For ScN (rock salt), the question is which share of Sc replaced by In gives a lattice parameter a of 4.51 Å within 0.01 Å. It is answered with r2SCAN calculations, run in VASP. The choice is limited to 0, 25, 50, 75 and 100 %, since these are the only settings at which runs can be made.

The first run, at 25 %, gives 4.55 Å. The value is too high, but one run alone does not show the direction. A run at 50 % follows and gives 4.59 Å. Going in the other direction, the next run at 0 % gives 4.51 Å. This meets the target of 4.51 Å within the tolerance, and no further runs are needed.